### Search of crystals that contain boron for a target Debye temperature

The search covers 11 crystals that contain boron. Target: a Debye temperature of 463.09 K, tolerance 10.00 K. Each candidate is calculated separately with PET-MAD-S 1.6 in UPET 0.3.1. The mean atomic mass of each candidate is already known and is listed below.

\begin{tabular}{lr}
\hline
candidate & mean atomic mass (u) \\
\hline
AlGaB2As4 (P-42m) & 52.25 \\
Al5BP2N4 (P3m1) & 21.97 \\
Ga2BP3 (P3m1) & 40.53 \\
NbVBC (P3m1) & 41.67 \\
B4SbAs2P (R3m) & 43.23 \\
InB2Sb3 (Imm2) & 83.62 \\
BN (wurtzite) & 12.41 \\
BPO4 (I-4) & 17.63 \\
TaV3B4 (Cm) & 47.13 \\
Mg6AlB3S12 (Pm) & 26.82 \\
GaBAsP (P3m1) & 46.61 \\
\hline
\end{tabular}

For crystals that contain boron, earlier results show that those with a higher mean atomic mass mostly have a lower Debye temperature. The next candidate is chosen on this basis.

Starting with Ga2BP3, the calculated Debye temperature is 531.05 K.

To bring the value down, a crystal with a higher mean atomic mass is taken: NbVBC, at 41.67 u. Its result is 777.21 K.

The result for NbVBC moved away from the target, contrary to the rule of thumb. The mean atomic mass is therefore not the only factor. The search continues. Since the value exceeds the target, AlGaB2As4 is chosen next for its higher mean atomic mass of 52.25 u. Result: 466.28 K.

AlGaB2As4 gives 466.28 K, which meets the target. Search complete.